# Tuning the minimum direct gap of V2Cd2O7 (C2/m) by biaxial strain in the (001) plane

To pin down the biaxial strain in the (001) plane at which V2Cd2O7 (C2/m) had a minimum direct gap of 2.57 eV, within 0.01 eV, a series of PBE runs was made in CP2K 2026.2. Only a fixed set of settings was available for the simulations: -3.6, -2.4, -1.2 and 0 %.

The search began at 0 %, which gave 2.60 eV. Since the first run, at one end of the settings, had landed too high, the remaining candidates all lay on one side of it. The calculation at -2.4 % followed and returned 2.57 eV. The value was within the tolerance of the target, which ended the search after two runs.